### Setting the thickness of a film with (001) faces for a target minimum direct gap in TiO2 (I4_1/amd)

For TiO2 (I4_1/amd), the goal is a minimum direct gap of 1.75 eV, with a tolerance of 0.01 eV. The setting to vary is the thickness of a film with (001) faces, and each run is a PBEsol calculation in VASP. These calculations start from structures that had already been relaxed with PBE. The available runs cover 4.9, 7.3, 9.7 and 12.1 Å and nothing in between.

A first run at 4.9 Å returns 2.10 eV. The search began at one boundary of the settings, where the value proved too high. Moving to the only side left, it tries 9.7 Å and finds 1.77 eV. Since the last step helped but fell short, the next run is at 12.1 Å, further in the same direction. It returns 1.75 eV. With the target reached within the tolerance, no further runs are needed. In total the search took three runs.